## Search among crystals of four elements for a given minimum direct gap

Target: a minimum direct gap of 3.8 eV, within 0.1 eV, among 11 crystals of four elements. Candidates are run one by one with PBE+D3(BJ) in SIESTA. Structures were relaxed beforehand with PBEsol. Each candidate's mean atomic mass is known beforehand, as listed below.

| candidate | structure | mean atomic mass (u) |
|---|---|---|
| MgCd2HgTe4 | Pm | 120.0 |
| Li12Au4SO11 | Amm2 | 38.5 |
| AlInCu2O4 | P-3m1 | 41.6 |
| AlGa2AsP2 | I-4m2 | 50.5 |
| Al2GaInSe6 | Pm | 71.2 |
| SiGeN2O | P2_1 | 28.9 |
| K2TlAgF6 | Fm-3m | 50.4 |
| MgZnSi2O6 | R3 | 24.2 |
| Sr2Li2TeC | Pmn2_1 | 54.8 |
| B3SbAsP | Cm | 43.3 |
| AlGa3In2As6 | Cm | 76.3 |

Guide for crystals of four elements, from earlier results: a higher mean atomic mass mostly comes with a smaller minimum direct gap.

The first candidate is K2TlAgF6. Its minimum direct gap comes out at 0.3 eV. That is too low, so a crystal with a lower mean atomic mass is next: MgZnSi2O6, at 24.2 u. It gives 4.9 eV. On a straight line through the last two points, the target lies near a mean atomic mass of 30.5 u. SiGeN2O (28.9 u) is nearest and yields 3.8 eV. This is the crystal the search was for, and no further candidate is checked.